The effective electron mass across crystals that contain selenium and the search for a match

Using LDA in PySCF 2.15.1, we went through 8 crystals that contain selenium one candidate at a time, looking for one with an effective electron mass of 0.557 mₑ, within 0.010 mₑ. The crystal structures had been relaxed with r2SCAN+D3(BJ) before these calculations. For reference, the table below lists the minimum direct gap of each candidate, taken from earlier calculations.

```
candidate  structure  minimum direct gap (eV)
Pt4SeS7         P3m1                    0.724
WMoSeS3         P3m1                    1.576
Sn3Se4S2       P-3m1                    0.844
WMoSe4         P-6m2                    1.234
WMoSe4          Pmma                    1.187
WSeS          P6_3mc                    1.694
Sb2Te2Se         R3m                    0.370
W4Se5S3         P3m1                    0.943
```

Among crystals that contain selenium, a larger minimum direct gap has mostly gone together with a larger effective electron mass in earlier results. This trend guides which candidate we try next.

Calculating Pt4SeS7 first, we find an effective electron mass of 0.256 mₑ.

This is too low, so we turn to a crystal with a larger minimum direct gap: WMoSeS3, whose minimum direct gap is 1.576 eV. It gives 0.561 mₑ.

That result lies within the tolerance, which makes this crystal the one sought. The search took two runs in total.